**Crystals that contain aluminium screened for a given formation energy**

The question was which of 9 crystals that contain aluminium would give a formation energy of −1.187 eV/atom, with a tolerance of 0.030 eV/atom. Candidates were calculated one after the other with PET-OMAD-S in UPET.

Earlier calculations had given the mean nearest-neighbour distance for every candidate. The values were as follows.

```
candidate,mean nearest-neighbour distance (Å)
AlGa3Sb3P (Cm),2.50
Ta3Al3N8 (R-3m),1.98
Al2Ga3AsN4 (R3m),1.98
TiAlPd2 (Heusler),2.68
Al2CuRh (P4/mmm),2.56
AlGaS3 (C2/m),2.29
TiAl6W (P4/mmm),2.68
TaAl6W (C2/m),2.68
LiAl (Fd-3m),2.74
```

Previous results for crystals that contain aluminium pointed to a higher formation energy in those with a larger mean nearest-neighbour distance, and this served as the guide for the search. The search began with TiAlPd2. Its formation energy was calculated as −0.775 eV/atom. That was too high, so a crystal with a smaller mean nearest-neighbour distance came next: AlGaS3, whose mean nearest-neighbour distance was 2.29 Å. It gave −0.885 eV/atom. Because the last result was too high, Ta3Al3N8, with a smaller mean nearest-neighbour distance of 1.98 Å, was calculated next and gave −1.174 eV/atom. This was the crystal we had been looking for, and the search ended there.